I sought, among 12 crystals of space group P4/mmm, a crystal with a transverse speed of sound of 3.32 km/s within 0.08 km/s. The transverse speed of sound was computed with PBEsol in VASP 6.6.1, one candidate at a time. From earlier calculations, the volume per atom of each candidate is already known. I list these values in the following table.

\begin{tabular}{lr}
\hline
candidate & volume per atom (Å³) \\
\hline
V2CrFe & 11.574 \\
Rb2TaNbO6 & 13.059 \\
Ca2AsH & 21.298 \\
BaCdO2 & 17.092 \\
LaYS2 & 22.512 \\
YScS2 & 18.892 \\
ScAlSb2 & 24.232 \\
Zr2CN & 12.276 \\
TaCo2Rh & 12.499 \\
SrSn2PbO6 & 13.481 \\
MgCdO2 & 11.591 \\
FePd & 13.055 \\
\hline
\end{tabular}

Among crystals of space group P4/mmm, a larger volume per atom has mostly gone together with a lower transverse speed of sound in earlier results, and I let this guide my choice.

1. I began with YScS2, for which the transverse speed of sound comes out as 3.44 km/s.
2. Too high. The next choice is therefore Ca2AsH, with a larger volume per atom of 21.298 Å³. Its result is 3.31 km/s.

With this, I have found the crystal sought. The search took two runs.